Screening crystals of the CsCl type to match a target maximum zone-centre phonon frequency without LO shift

In this example we had 8 crystals of the CsCl type and wanted to find one with a maximum zone-centre phonon frequency without LO shift of 110.8 cm⁻¹, within 9.0 cm⁻¹. We calculated the maximum zone-centre phonon frequency without LO shift with r2SCAN+rVV10 in the unnamed code, one candidate at a time.

For each candidate, the volume per atom was available from earlier calculations, and we gathered these values into the table below.

| candidate | volume per atom (Å³) |
|---|---|
| AlRu | 13.2 |
| LiAg | 15.1 |
| AlIr | 13.3 |
| CdAg | 18.3 |
| GdAg | 23.9 |
| AlRh | 13.1 |
| ScAg | 19.7 |
| LaAg | 27.2 |

Our choice was guided by earlier results for crystals of the CsCl type. In those, a larger volume per atom had mostly come with a lower maximum zone-centre phonon frequency without LO shift.

1. We began with CdAg and obtained a maximum zone-centre phonon frequency without LO shift of 136.9 cm⁻¹.
2. We were above the target. Following the rule of thumb, we tried ScAg, whose volume per atom of 19.7 Å³ is larger. The result was 169.0 cm⁻¹.
3. With ScAg the value went the wrong way, even though the rule of thumb said otherwise. The volume per atom was clearly not the only factor. We kept searching. Since the value was too high, the next candidate needed a larger volume per atom. We took GdAg (23.9 Å³), which gave 111.9 cm⁻¹.

That was close enough, and we had found the crystal we were after.